### Searching crystals of three elements for a given formation energy

This search goes through 8 crystals of three elements for a formation energy of -0.7035 eV/atom, within 0.0200 eV/atom. PBEsol calculations in Quantum ESPRESSO treat one candidate at a time. The table lists the known mean atomic mass for each candidate.

```
candidate	structure	mean atomic mass (u)
TaNb3Bi4	C2	162
AlNi2As	Pmc2_1	55
ZnCd2S3	P3m1	64
HfTaSi	Ima2	129
GaIn3P4	R3m	67
Ti6Si2B	P-62m	39
Al2Ga3N5	Cm	33
Sn2SbBr	P-6m2	110
```

The choice is guided by earlier results for crystals of three elements: where the mean atomic mass is higher, the formation energy is mostly higher as well.

For AlNi2As, the first candidate, the formation energy comes out as -0.4087 eV/atom. Above the target. Al2Ga3N5 has a lower mean atomic mass, 33 u, and gives -0.9507 eV/atom. The last two results, joined by a straight line, reach the target at a mean atomic mass of about 43 u. Of those left, Ti6Si2B (39 u) is closest. It gives -0.7107 eV/atom. This is the crystal that was looked for, so the search ends.